**Tuning the change in volume per atom of FeSbO2F2 (C2/c) by pressure**

Search for the pressure that brings the change in volume per atom of FeSbO2F2 (C2/c) to -5.4 %, within 0.3 %. The values are calculated with r2SCAN in VASP. The calculations can be done at 2, 4, 6 and 8 GPa and at no other setting.

A first calculation at 8 GPa yields -9.1 %. A value that is too low at an end setting leaves one direction open. The search takes that direction. 6 GPa gives -7.3 %. By a linear estimate the target lies near 3.9 GPa. The nearest setting available is 4 GPa. Result: -5.2 %. The result is close enough to the target -5.4 %. No further run is needed.